At what biaxial strain in the (10-10) plane does the volume per atom of SiO2 (P6_222) reach 13.69 Å³, within 0.03 Å³? Calculations with rigid-ion Morse in LAMMPS answer this question. The available runs are limited to -2.4, -1.2, 0, +1.2 and +2.4 %.

At 0 %, the calculation yields 13.85 Å³.

At this stage the value is too high. Because stretching a crystal usually gives it more volume, the search moves to −1.2 %. The result is 13.68 Å³.

The result falls within the tolerance around the target. The search is complete after two runs.

An interpolation between the runs places the exact value of 13.69 Å³ near −1.13 %.